Calculations with PET-OMAD-S in UPET are used to track down the strain along [110] under uniaxial stress at which the density of AlCuPt2 (P4/mmm) comes to 14.71 g/cm³, allowing a margin of 0.02 g/cm³. Because runs can only be performed at -1.5, 0, +1.5 and +3 %, the question comes down to choosing among these settings.

A first calculation at +3 % yields 14.54 g/cm³.

So far the result is too low. Physics offers a guide here: stretching a crystal usually lowers its density. Following that hint, the next run uses +1.5 % and yields 14.61 g/cm³.

A linear estimate from the last two runs points to roughly −0.6 %, so the next run uses the nearest available setting, 0 %, and yields 14.68 g/cm³.

The direction was right and the distance too short. Going on to −1.5 % gives 14.76 g/cm³.

In the end no setting hits the mark. The neighbouring settings −1.5 % and 0 % give results that bracket the target of 14.71 g/cm³, yet neither falls within the tolerance. The closer of the two is 0 %, at 14.68 g/cm³, and a straight line between the two results would reach the target at roughly −0.6 %.